The aim is to find the compressive stress along x at which LiF (rock salt) has a band gap of 8.56 eV, within 0.02 eV. Each run is a PBE calculation in the unnamed plane-wave code. No settings other than -3, 0, 0.5 and 2 GPa can be run.

A first calculation at 0 GPa yields 8.83 eV. The value is too high, and a single point gives no direction. A second run at -3 GPa gives 8.56 eV. This is within the tolerance, and the search ends after two runs.